Mean nearest-neighbour distance of CdSe (wurtzite) as a function of share of Se replaced by S

For CdSe (wurtzite), we look for the share of Se replaced by S at which the mean nearest-neighbour distance equals 2.633 Å within a tolerance of 0.006 Å. The answer is found by running PBEsol calculations in GPAW at several settings. Calculations in this data set can be run only at 0, 25, 50, 75 and 100 %, and no intermediate settings are available.

The first run, at 50 %, gives 2.550 Å. The result is too low, but one run cannot show which way the setting should change, so the next calculation is done at 100 %. It gives 2.518 Å.

Since the previous step led away from the target, the setting is changed the other way, to 25 %, where the value is 2.577 Å. Since the last change helped but did not go far enough, the next calculation is placed at 0 %, beyond the previous setting. It gives 2.629 Å. That result lies close enough to the target of 2.633 Å, and no further runs were needed.